At what pressure does SiS2 (P2_1/c) get a mean nearest-neighbour distance of 2.098 Å, within 0.001 Å? Calculations with HSE06+D3 in VASP 6.6.1 answer that. Keep in mind that calculations could only be done for 0, 2, 4 and 8 GPa.

The first run, at 0 GPa, gives 2.123 Å. Given that pressure usually brings the atoms closer together and that the result is too high, 2 GPa is next. That run returned 2.115 Å. Linearly, the last two runs point to about 6.3 GPa. I used 8 GPa, the nearest setting, and got 2.098 Å. That is within tolerance of the target, so the search stops here.